# Solution: picking one of the films with (11-20) faces with a set surface energy

The task is to find, among 14 films with (11-20) faces, one with a surface energy of 3.241 J/m² within 0.100 J/m². Each candidate is calculated in turn with PBE in Quantum ESPRESSO 7.5.

Given data: the mean nearest-neighbour distance of every candidate, taken from earlier calculations.

| candidate | crystal structure | film | mean nearest-neighbour distance (Å) |
|---|---|---|---|
| TiNbCN(11-20) | R3m | 7.7 Å | 2.0749 |
| InCuSeS(11-20) | R3m | 4.0 Å | 2.3605 |
| AlIn2AsP2(11-20) | P3m1 | 6.2 Å | 2.4749 |
| Ga4InAs2P3(11-20) | R3m | 8.0 Å | 2.4117 |
| AlAg(11-20) | R-3m | 5.9 Å | 2.6664 |
| LaBiS3(11-20) | P3m1 | 6.9 Å | 2.6396 |
| Y2ClF(11-20) | R3m | 7.4 Å | 2.4434 |
| Ti2CN(11-20) | R-3m | 7.6 Å | 2.0600 |
| BP(11-20) | wurtzite | 11.2 Å | 1.9253 |
| SnPb4Se3S2(11-20) | R-3m | 4.3 Å | 2.7520 |
| Sc3InN4(11-20) | R-3m | 4.9 Å | 2.1877 |
| ZnCd2Hg2Te5(11-20) | R3m | 4.6 Å | 2.7385 |
| Al2PN(11-20) | R3m | 3.4 Å | 1.9348 |
| TiVC2(11-20) | R-3m | 9.0 Å | 2.0205 |

For films with (11-20) faces, earlier results suggest that a larger mean nearest-neighbour distance mostly comes with a lower surface energy. The candidates are picked with this in mind.

Candidate one, Sc3InN4(11-20), has a surface energy of 2.511 J/m².

Too low. Next is TiVC2(11-20), chosen for its smaller mean nearest-neighbour distance of 2.0205 Å, and it gives 3.272 J/m².

Match found. The search is complete after two runs.